**Which pressure brings PaBa2YO6 (Fm-3m) to the target density?**

This part looks for the pressure that gives PaBa2YO6 (Fm-3m) a density of 7.11 g/cm³, within 0.02 g/cm³. All runs use PBEsol in the unnamed plane-wave code. The settings we can compute are limited to 0, 2.5, 5 and 10 GPa.

Our first run is at 2.5 GPa and gives 7.00 g/cm³. With the value too low at this point, the physics helps: pressure raises the density. Following that, the next setting is 10 GPa, which gave 7.35 g/cm³.

Following a straight line through the last two runs, the target falls at about 4.9 GPa. So the next run is at 5 GPa, the nearest available setting, giving 7.12 g/cm³. With that, the result is within the tolerance and the search is done.

The table below lists every run from this section in the order it was carried out.

```
pressure (GPa)	density (g/cm³)
2.5	7.00
10	7.35
5	7.12
```